For SiC7 (P-43m), the biaxial strain in the (001) plane is varied until the density reaches 3.244 g/cm³ within 0.008 g/cm³. All runs use non-SCC DFTB+LJ in DFTB+ 25.1. The set of permitted settings is limited to -1, 0, +1 and +2 %.

At 0 %, the first run yields 3.196 g/cm³.

The result is too low, and because stretching a crystal usually lowers its density, the search moves to -1 %. This run gives 3.250 g/cm³.

The target of 3.244 g/cm³ is met within the tolerance after two runs.